Adjusting pressure to reach a target lattice parameter a in AlGa3O6 (Cm)

For AlGa3O6 (Cm), the pressure is varied until the lattice parameter a comes to 12.4271 Å within 0.0200 Å, with each run calculated by GFN1-xTB in tblite. The available settings are 0, 2.5, 5, 7.5 and 10 GPa, and runs at settings in between are not possible.

A first run at 0 GPa comes out at 12.6863 Å. At present the value is too high. Physics tells us that pressure usually shortens the lattice parameters, so 5 GPa comes next. Its result is 12.5074 Å. A straight line through the last two runs reaches the target at about 7.2 GPa. The nearest available setting is 7.5 GPa, which gives 12.4305 Å. This lies within the tolerance, so the search ends here.